Among 10 crystals of space group Pm-3m that contain carbon, which one reaches a transverse speed of sound of 5.21 km/s, within 0.09 km/s? Calculations with PBEsol in Quantum ESPRESSO 7.5 go through them one at a time.

The table below gives the known mean atomic mass of each candidate.

```
candidate  mean atomic mass (u)
Sc3SnC                     53.1
La3InC                    108.7
HfNb3C4                    63.2
Zr3NbC4                    51.8
Zr4CN3                     52.4
Ti3NbC4                    35.6
Y3PbC                      97.2
Ti3TaC4                    46.6
Hf3NbC4                    84.6
Hf4CN3                     96.0
```

The choice is guided by a trend seen earlier for crystals of space group Pm-3m that contain carbon: those with a higher mean atomic mass tend to have a lower transverse speed of sound.

The first candidate is Hf3NbC4, with a transverse speed of sound of 4.14 km/s. The result is below the target. Moving to a lower mean atomic mass, we try HfNb3C4 (63.2 u), which gives 4.79 km/s. By a straight line through the two latest points, the target corresponds to a mean atomic mass of about 49.4 u. We pick Zr3NbC4, at 51.8 u, and get 5.16 km/s. That is a match, which ends the search after three runs.